**Finding the biaxial strain in the (010) plane that gives ScInCu2O4 (C2/m) a chosen band gap**

Question: at which biaxial strain in the (010) plane does the band gap of ScInCu2O4 (C2/m) reach 0.88 eV, within 0.01 eV? Calculations with PBEsol in VASP 6.6.1 answer it. Only the settings 0, +1, +2 and +3 % are available for runs.

The search starts at 0 %, which gives 1.15 eV. The value from the first run, taken at an end of the range, is too high. This leaves the settings on one side only, and +1 % comes next, giving 1.07 eV.

The last two runs give a linear estimate of about +3.4 %. At +3 %, the nearest available setting, the result is 0.88 eV. This lies within the tolerance of the target, so no further run is needed. Total: three runs.